For SrS (rock salt), the aim is a band gap of 3.183 eV within 0.010 eV, reached by varying the pressure. The runs use HSE06@PBE in GPAW. The crystal structures were relaxed beforehand with PBEsol. Runs can be carried out at 0, 2, 4, 6 and 8 GPa, and at no other setting.

The first run, at 0 GPa, gives 3.475 eV.

The value from the first run, made at the end of the available range, is too high. The search accordingly moves to the settings that remain on one side, beginning with 4 GPa, which gives 3.322 eV.

The last two runs, joined by a straight line, point to roughly 7.6 GPa. At 8 GPa, the closest setting that can be used, the result is 3.180 eV.

The target of 3.183 eV is thereby met within the tolerance, and the search ends after three runs.